### Looking for a crystal with a chosen band gap among crystals of 5 elements

The question here was which of the 11 crystals of 5 elements reaches a band gap of 3.40 eV to within 0.10 eV. I used PBE0 in VASP and calculated the candidates one after the other. All structures were taken from an earlier relaxation with r2SCAN.

I started from the known mean atomic mass of the candidates, listed below.

```json
[
  {"candidate": "ZnCd2HgSe2S2", "structure": "Aem2", "mean atomic mass (u)": 89},
  {"candidate": "HfSiGeSnO8", "structure": "Cmmm", "mean atomic mass (u)": 44},
  {"candidate": "Li4Mg2Sn2SeS7", "structure": "P1", "mean atomic mass (u)": 39},
  {"candidate": "Ga2In2SbAsP2", "structure": "Cm", "mean atomic mass (u)": 78},
  {"candidate": "AlGaInSb2P", "structure": "C222_1", "mean atomic mass (u)": 81},
  {"candidate": "HfSiGeSnO8", "structure": "Cmm2", "mean atomic mass (u)": 44},
  {"candidate": "BaSrTiSnO6", "structure": "Pmmm", "mean atomic mass (u)": 49},
  {"candidate": "Hf2Sn2TeSe4S3", "structure": "P1", "mean atomic mass (u)": 95},
  {"candidate": "Al3GaSbAs2P", "structure": "Pm", "mean atomic mass (u)": 57},
  {"candidate": "Sc3Al3Ga5BN12", "structure": "P31m", "mean atomic mass (u)": 31},
  {"candidate": "K4Na4I3ClO2", "structure": "Amm2", "mean atomic mass (u)": 50}
]
```

Since earlier results for crystals of 5 elements show that a higher mean atomic mass mostly means a smaller band gap, I used the mean atomic mass to decide where to look next.

I began the search with HfSiGeSnO8 (Cmmm) and obtained 4.59 eV. Since the result was above the target, I moved to a higher mean atomic mass and tried Al3GaSbAs2P (57 u), which gave 2.01 eV. Using the last two results for a linear estimate, I expected the target at a mean atomic mass of about 50 u. Among the remaining crystals, K4Na4I3ClO2 with 50 u was the nearest, and its result was 3.40 eV. This crystal matches the target of 3.40 eV within the tolerance, which ended my search.